Picking out one of the elemental crystals by its Drude plasma energy

Here we have 12 elemental crystals, and we want the one whose Drude plasma energy is 6.20 eV, within 0.30 eV. We'll compute Drude plasma energy candidate by candidate with PBE in VASP. The table below collects the volume per atom of the candidates, as found in earlier calculations.

| candidate | volume per atom (Å³) |
|---|---|
| Na (fcc) | 36.21 |
| Sn (I4_1/amd) | 28.31 |
| K (bcc) | 73.49 |
| Sc (hcp) | 24.65 |
| Ru (fcc) | 13.83 |
| Ba (fcc) | 64.31 |
| Al (hcp) | 16.59 |
| Fe (bcc) | 11.33 |
| Na (hcp) | 36.60 |
| Mg (Cmcm) | 22.87 |
| V (bcc) | 13.48 |
| Ni (fcc) | 10.90 |

Looking at earlier results for elemental crystals, we see that a larger volume per atom usually comes with a lower Drude plasma energy. That tells us where to look.

First up is K: 4.18 eV.

Too low. Next is Ba, whose volume per atom is smaller at 64.31 Å³, and it gives 2.40 eV.

So Ba took us further from the target, even though volume per atom said otherwise. Volume per atom is only a rough guide, and the search continues. Since the result is below the target, we pick Na (hcp) with its smaller volume per atom of 36.60 Å³. That gives 5.99 eV.

This one meets the target of 6.20 eV within the tolerance, which makes it the crystal we were after.